Target electron affinity within films with (001) faces

Target: an electron affinity of 3.760 eV within 0.100 eV, among 15 films with (001) faces. Each candidate is calculated in turn with r2SCAN in VASP. Crystal structures relaxed with PBEsol before these calculations.

From previous calculations, the candidates have the following band gaps:

\begin{tabular}{lrrr}
\hline
candidate & crystal structure & film & band gap (eV) \\
\hline
AgAsO2(001) & C2 & 18.9 Å & 2.55 \\
RuSe2(001) & Pa-3 & 11.9 Å & 0.62 \\
Li3AgHN(001) & – & 10 Å, Ag at the surface & 1.42 \\
LiGaO2(001) & I4\_1/amd & 4.3 Å & 1.50 \\
Na3Ag2Cl5(001) & – & 14 Å, Ag at the surface & 2.27 \\
CaTe(001) & rock salt & 18.9 Å & 1.97 \\
Na4SnS4(001) & P-42\_1c & 13.9 Å & 2.59 \\
AlN(001) & rock salt & 12.2 Å & 3.85 \\
AlHO2(001) & Pa-3 & 11.9 Å & 5.01 \\
TiO2(001) & P2\_1/c & 7.4 Å & 3.31 \\
NiWO4(001) & P2/c & 7.4 Å & 1.46 \\
ZrGeSO3(001) & – & 10 Å, S at the surface & 1.50 \\
Ti3O5(001) & Cmcm & 5.0 Å & 1.20 \\
MgO(001) & rock salt & 4.2 Å & 4.01 \\
Rh4As3PTe4(001) & – & 12 Å, P at the surface & 0.19 \\
\hline
\end{tabular}

In earlier results for films with (001) faces, band gaps and electron affinities mostly move in opposite directions: a larger band gap usually means a smaller electron affinity. This guides the choice. Candidate 1 is RuSe2(001), with an electron affinity of 4.523 eV. The value is above the target, so the next candidate has a larger band gap. This is Li3AgHN(001) (1.42 eV), which gives 3.351 eV. The last two results, joined linearly, point to a band gap of about 1.14 eV. Of those left, Ti3O5(001) is closest (1.20 eV). Result 3.684 eV. Close enough to 3.760 eV, so this is the crystal sought.